At which pressure does the mean nearest-neighbour distance of SiO2 (P3_121) reach 1.609 Å, within 0.001 Å? We answer this with PET-MAD-S 1.6 calculations in UPET 0.3.1. Only 0, 3, 6, 9 and 12 GPa are available as settings for the runs.

We begin with 9 GPa, which gives 1.602 Å.

The current value is too low. Physics tells us that pressure usually brings the atoms closer together. On that basis we pick 3 GPa next and get 1.609 Å.

That is within the tolerance, so no further runs are needed.